**Adjusting the biaxial strain in the (001) plane to set the strain normal to the plane of ZrHfMo2N4 (Pmm2)**

We want to find the biaxial strain in the (001) plane at which ZrHfMo2N4 (Pmm2) has a strain normal to the plane of 1.3 %, give or take 0.1 %. The runs use r2SCAN in VASP. For this question the available settings are -2, -1, +1 and +2 %. Intermediate values cannot be run.

The search begins at +2 %, with a result of -1.3 %. The result so far is too low, and a crystal that is stretched in a plane usually gets thinner across it. On that basis the search continues with +1 %, which returns -0.6 %. Following a straight line through the last two runs leads to roughly -1.7 %. The closest available setting, -2 %, yields 1.3 %. With this result inside the tolerance, the search is complete. It took three runs in total.